This page records a search for the pressure that brings the density of CsRbSr2I6 (P4/mmm) to 3.78 g/cm³ (tolerance 0.04 g/cm³), using PBEsol as implemented in GPAW. Only the following settings can be computed: 0, 1, 2 and 4 GPa.

Starting at 1 GPa, the calculation returns 4.00 g/cm³.

So far the value is too high. It is known that pressure raises the density. The search therefore continues with 0 GPa, and the result is 3.78 g/cm³.

The tolerance is satisfied with this run, which concludes the search after two runs.